At which pressure does the lattice parameter a of MgCdHF3 (Cmcm) come to 6.869 Å, within 0.010 Å? We settle this by calculations with PET-OMat-S in UPET. Calculations are available only at the following settings: 0, 3, 6, 9 and 12 GPa.

Starting at 3 GPa, the result is 6.980 Å.

The value so far is too high. Since pressure usually shortens the lattice parameters, the next setting to try is 9 GPa, which gives 6.866 Å.

With that, the target is met within the tolerance, and the search ends.